This search concerns MgZnO2 (R-3m). We want the biaxial strain in the (0001) plane at which its density is 5.193 g/cm³, within 0.020 g/cm³. All runs use PET-MAD-S 1.6 in UPET. The available settings are 0, +1.5, +3 and +4.5 %. No other values can be used.

We start at 0 %. The result is 5.298 g/cm³.

The value so far is too high. Since stretching a crystal usually lowers its density, we move to +1.5 %. It gives 5.188 g/cm³.

We are close enough to 5.193 g/cm³ now, so we stop. In total we made two runs.

If we interpolate between the runs, we get exactly 5.193 g/cm³ at about +1.43 %.